**Screening crystals that contain niobium for a given bulk modulus**

A bulk modulus of 239 GPa, within 7 GPa, is sought among 12 crystals that contain niobium. Candidates are calculated one after another with PET-MAD-S 1.6 in UPET 0.3.1. The following table shows the formation energy for each candidate, taken from earlier calculations.

```
candidate    structure  formation energy (eV/atom)
Ta2NbV3N6          P-6                     -1.2473
Zr2NbRuN4         Cmmm                     -1.0966
TiNbPtRu          P4mm                     -0.6394
HfNbV4            R-3m                      0.0173
Ti2Nb3N5          C2/m                     -1.4977
Nb7Mo           I4/mmm                     -0.0213
Hf3Ta2NbC6        C2/m                     -0.9474
Zr3NbSi2Ge2         Pm                     -0.8088
Nb2WMo            Cmm2                     -0.0309
NbMoN2           P-31m                     -0.8576
NbVGa6            C2/m                     -0.2755
Zr4NbC3N2         Imm2                     -1.3714
```

Among crystals that contain niobium, a higher formation energy mostly goes with a lower bulk modulus, according to earlier results. The search made use of this.

TiNbPtRu is calculated first. Its bulk modulus comes out as 188 GPa.

This falls short of the target. Hf3Ta2NbC6 is chosen next, since its formation energy of -0.9474 eV/atom is lower. The result is 242 GPa.

This is the crystal that was looked for. No further crystals were checked.